Search among films with (001) faces for a given ionisation energy

The question is which of 10 films with (001) faces reaches an ionisation energy of 7.013 eV to within 0.100 eV. Candidates are calculated one after another with r2SCAN in the unnamed code.

For each candidate, the band gap is already available from previous calculations, as follows.

```
candidate	crystal structure	film	band gap (eV)
ZnMoO4(001)	P2/c	9.7 Å	3.11
ZnSb(001)	Pbca	4.0 Å	1.02
ZnGeO3(001)	Pnma	7.5 Å	2.01
Al2Ga2GeO8(001)	C2/m	22.9 Å	2.19
RuS2(001)	Pnnm	19.8 Å	0.30
RbCl(001)	rock salt	16.7 Å	5.47
Sr2NF(001)	Fd-3m	7.9 Å	1.08
CaSO4(001)	Cmcm	10.5 Å	6.32
In2WO6(001)	P4_2/mnm	14.5 Å	1.88
CaC2(001)	I4/mmm	9.5 Å	2.12
```

For films with (001) faces, previous results show that the ionisation energy is mostly higher where the band gap is larger. The next candidate is chosen with this in mind.

1. Candidate 1: ZnMoO4(001). Result: 8.051 eV.
2. Above target. Next: In2WO6(001), smaller band gap (1.88 eV). Result: 4.997 eV.
3. The last two results, taken on a straight line, point to a band gap of about 2.69 eV. The next candidate is therefore Al2Ga2GeO8(001) (2.19 eV), giving 6.993 eV.

This crystal is therefore the one sought, and no further candidates are examined.